**GaPO4 (P3_121): setting the mean nearest-neighbour distance by changing the share of Ga replaced by Al**

For GaPO4 (P3_121), the share of Ga replaced by Al is changed until the mean nearest-neighbour distance is 1.574 Å, within 0.001 Å. All runs are done with PBE in VASP 6.6.1. Only the values 0, 33.3, 66.7 and 100 % can be sampled in the calculations.

A first run at 0 % yields 1.596 Å. Run one used the outermost setting, and the value came out too high. The remaining settings are all on one side. The search moved to 33.3 %. This run gave 1.588 Å. A straight line through the last two runs reaches the target at about 92 %. The nearest available setting is 100 %, which gives 1.574 Å. This is within the tolerance of the target. The search ends here.